For HfGeSn2N4 (Cm), the strain along [100] under uniaxial stress is sought at which the density equals 7.12 g/cm³, with a tolerance of 0.01 g/cm³. The values are obtained from calculations with PBE in VASP 6.6.1. Only the settings 0, +0.75, +1.5 and +2.25 % are accessible to calculation.

The first run, at 0 %, gives 7.15 g/cm³.

The result so far is too high. The relation that stretching a crystal usually lowers its density determines the side on which the search continues, and the calculation at +1.5 % yields 7.09 g/cm³.

A straight line fitted to the last two values meets the target at approximately +0.75 %. The run at +0.75 %, the setting closest to this estimate, returns 7.12 g/cm³.

The value falls within the accepted tolerance, which brings the search to an end after three runs.

The following table summarizes all runs in the order in which they were performed.

| strain (%) | density (g/cm³) |
|---|---|
| 0 | 7.15 |
| 1.5 | 7.09 |
| 0.75 | 7.12 |